Goal: find the biaxial strain in the (0001) plane at which the minimum direct gap of MgZnSe2 (P3m1) reaches 1.771 eV, within 0.006 eV. Calculations with vdW-DF-cx in SIESTA answer this. Runs are possible only at -1.6, -0.8, 0, +0.8 and +1.6 %.

First run at 0 % gives 1.746 eV. This falls short, and the right direction is not yet known. A second run at +1.6 % gives 1.581 eV. The last change moved away from the target, so −0.8 %, on the other side, is next and gives 1.768 eV. The search ends with this run, as the result lies within the tolerance.